Among 11 bromine-doped crystals, a crystal with a change in volume per atom of 1.070 % ± 0.100 % is sought. Candidates are calculated one after another using the unnamed code at the PBE level.

Earlier calculations provide the distance to the site's neighbours for every candidate, as shown below.

| candidate | crystal structure | defect | mean distance to neighbours (Å) |
|---|---|---|---|
| CdTe | wurtzite | Br-doped, cell of 36 atoms | 2.9991 |
| Ga2S3 | Cc | Br-doped, cell of 30 atoms | 2.5031 |
| Mo6SnS8 | R-3 | Br-doped, cell of 30 atoms | 2.5768 |
| MnS | R-3m | Br-doped, cell of 28 atoms | 2.8314 |
| BeCdTeSe | P3m1 | Br-doped, cell of 36 atoms | 2.8175 |
| Cr4AlCuTe8 | F-43m | Br-doped, cell of 28 atoms | 2.8875 |
| Zr2TeSO2 | P2_1 | Br-doped, cell of 24 atoms | 2.7574 |
| Ga4FeAgSe8 | C2 | Br-doped, cell of 28 atoms | 2.7476 |
| Cd6Te2SeS3 | P31m | Br-doped, cell of 36 atoms | 3.0078 |
| NaSc2AgTe4 | P4/mmm | Br-doped, cell of 32 atoms | 3.1056 |
| Zn2Cd2SeS3 | P3m1 | Br-doped, cell of 32 atoms | 2.8160 |

In earlier results for bromine-doped crystals, the distance to the site's neighbours and the change in volume per atom mostly move in opposite directions: a larger distance to the site's neighbours goes with a smaller change in volume per atom. This trend is used in selecting the next candidate.

Starting with Br-doped Cr4AlCuTe8, a value of 0.455 % was obtained. To bring the value up, the next pick had a smaller distance to the site's neighbours. It was Br-doped Zr2TeSO2, whose distance to the site's neighbours was 2.7574 Å, and the result was 1.051 %. The result lies within the tolerance, and the crystal is taken as the one that was looked for.